Locating the pressure at which VGe2Sb (P3m1) reaches a set mean nearest-neighbour distance

Question: at which pressure does the mean nearest-neighbour distance of VGe2Sb (P3m1) reach 2.5781 Å, within 0.0010 Å? We answer it with calculations using rev-vdW-DF2 in VASP. The available settings are 0, 2, 4 and 6 GPa. There are no runs at any other setting.

The first calculation, at 6 GPa, yields 2.5629 Å. The value so far is too low. Since pressure usually brings the atoms closer together, the next setting to try is 4 GPa, on the side that this points to. It gives 2.5726 Å. A straight line through the last two runs reaches the target at about 2.9 GPa. The nearest available setting is 2 GPa, which gives 2.5781 Å. This lies within the tolerance of the target, and the search is done.